### Finding the pressure that gives BaSn2PbO6 (P4/mmm) a chosen lattice parameter c

Below, the pressure is varied for BaSn2PbO6 (P4/mmm) until its lattice parameter c lies within 0.01 Å of 8.07 Å. The calculations were done in UPET with PET-OMat-S. Results can be looked up for the settings 0, 5, 10 and 15 GPa, but not for any intermediate setting.

We start at 0 GPa, which gives 8.31 Å.

At this point the result is too high. It is known that pressure usually shortens the lattice parameters. The search therefore continues with 5 GPa, and the value becomes 8.22 Å.

From a linear estimate based on the last two runs, the target should lie at about 13.3 GPa. Running at 15 GPa, the closest available setting, gives 8.07 Å.

The result lies within the tolerance, and no further runs are needed.